### Finding the biaxial strain in the (0001) plane that gives MgHf2ZnO6 (R3) a chosen density

The task: find the biaxial strain in the (0001) plane at which MgHf2ZnO6 (R3) has a density of 7.973 g/cm³, to within 0.010 g/cm³. We compute with r2SCAN in VASP 6.6.1. Runs are possible at -2.4, -1.6, -0.8 and 0 %, and at no other setting.

The first run, at −2.4 %, gives 8.125 g/cm³. The current result is too high. We use the fact that stretching a crystal usually lowers its density and choose −0.8 % as the next setting. This run gives 7.970 g/cm³. We accept this result, since it falls within the tolerance around the target 7.973 g/cm³. The search ends after two runs. An interpolation between the runs gives about −0.831 % for exactly 7.973 g/cm³.